Here the aim was an elastic constant C44 of 159.17 GPa, within 4.00 GPa, among 11 crystals that contain titanium. Each candidate was calculated in turn at the PET-OMat-S level in UPET 0.3.1.

Values of the formation energy from earlier calculations are available for all candidates and are collected in the table below.

```
candidate,structure,formation energy (eV/atom)
HfTi2N3,P-3m1,-1.774
Ti3CrC2,P6_3/mmc,-0.500
TiNbCu3,I4mm,0.021
TiTa4N5,P-6m2,-1.280
TiTaNb2C2,P3m1,-0.571
TiTaAlMo,F-43m,-0.218
TiInN2,P4/mmm,-0.459
TiCrB,P-62m,-0.447
Ti2NbAl12Mo,P4/mmm,-0.378
TiVCrN3,P3m1,-1.083
TiSi4GeN8,I-4,-0.903
```

For crystals that contain titanium, earlier results indicate that the elastic constant C44 is mostly lower where the formation energy is higher. This served as a guide in the search.

With Ti2NbAl12Mo as the first candidate, the elastic constant C44 is 90.95 GPa. With the value below the target, we turned to TiVCrN3, whose formation energy is lower at -1.083 eV/atom, giving 161.21 GPa. Since its value matches the target of 159.17 GPa within the tolerance, this crystal is the one that was looked for.